Among 10 crystals that contain gallium, one is to be found whose band gap equals 0.44 eV within a tolerance of 0.03 eV. The candidates are calculated one after another, with AM05 in Elk 10.4.9. The calculations were performed on structures previously relaxed with r2SCAN. For all candidates, the mean atomic mass is known in advance. The values are as follows.

```
candidate                   mean atomic mass (u)
AlGa2Sb3 (I-4m2)                              89
AlGaBi2 (P3m1)                               129
GaInSb2 (P-4m2)                              107
GaInP2 (P3m1)                                 62
Al3GaSb4 (P-43m)                              80
CsGaCl3 (cubic perovskite)                    62
AlGa2As3 (I-4m2)                              65
Al3GaSb2As2 (Cmm2)                            68
Ga4CuIr (I422)                                89
GaInSb2 (P3m1)                               107
```

Earlier results for crystals that contain gallium show a tendency for a higher mean atomic mass to go with a smaller band gap, and this tendency guides the search.

The first candidate chosen is GaInP2. Its band gap is calculated as 0.64 eV. As the result is too high, Al3GaSb4 is taken next, its mean atomic mass of 80 u being higher. The calculation gives 0.45 eV. Since the target of 0.44 eV is met within the tolerance, this crystal is taken as the answer.